Which of these 10 point defects in crystals that contain selenium reaches a change in volume per atom of 1.533 % within 0.100 %? Running them in turn with PBE+D3(BJ) in VASP 6.6.1. Below is the distance to the site's neighbours for every candidate, taken from earlier calculations.

| candidate | crystal structure | defect | mean distance to neighbours (Å) |
|---|---|---|---|
| PtSe2 | CdI2 type | Te-doped, cell of 27 atoms | 2.633 |
| In2Sb2Te5Se | Cm | 20% Bi | 3.104 |
| TaNbW2Se8 | Pmm2 | Bi-doped, cell of 24 atoms | 3.024 |
| PdTeSe | P3m1 | Br-doped, cell of 36 atoms | 2.706 |
| WMo3Se4S4 | P3m1 | Ta-doped, cell of 36 atoms | 2.554 |
| W4Te3Se5 | P3m1 | 6.67% P | 2.408 |
| WMoSeS3 | P3m1 | I-doped, cell of 24 atoms | 2.773 |
| TiSe2 | CdI2 type | 25% P | 2.477 |
| NbMoSe2S2 | P3m1 | Cl-doped, cell of 24 atoms | 2.474 |
| TaMoSe2S2 | P-6m2 | Sb-doped, cell of 24 atoms | 2.687 |

We pick using a trend seen before in point defects in crystals that contain selenium. Those with a larger distance to the site's neighbours mostly have a larger change in volume per atom. The trend is not assumed beyond point defects in crystals that contain selenium. First candidate: Sb-doped TaMoSe2S2. Change in volume per atom: 3.538 %. Too high. Next comes TiSe2 with 25% P, whose distance to the site's neighbours is smaller at 2.477 Å. Its result is −7.732 %. Linear estimate for distance to the site's neighbours: 2.650 Å. Te-doped PtSe2 is closest among those left, with 2.633 Å. Value 1.491 %. So this crystal meets the target of 1.533 %. Search finished after three runs.